Of 9 crystals of space group P6_3mc, one is sought whose density comes to 3.340 g/cm³, within 0.200 g/cm³. Each candidate is calculated in turn with PBE+D3(BJ) in GPAW.

Known values of the mean atomic mass for all candidates:

```
candidate,mean atomic mass (u)
In2SeS,85.2
SnS2,60.9
GaInBiCl,107.2
HfTeSe,128.4
Al2SeS,41.2
LiGaGe,49.8
TiS2,37.3
GaInBiBr,118.4
HfTe2,144.6
```

The search is guided by a trend seen in earlier results for crystals of space group P6_3mc: where the mean atomic mass is higher, the density is mostly higher as well.

The calculation for HfTeSe comes first and yields 7.976 g/cm³. To lower the result, a crystal with a lower mean atomic mass is taken: TiS2 (37.3 u). Its result is 3.359 g/cm³. Its result meets the target of 3.340 g/cm³ within the tolerance, and the search among the crystals ends.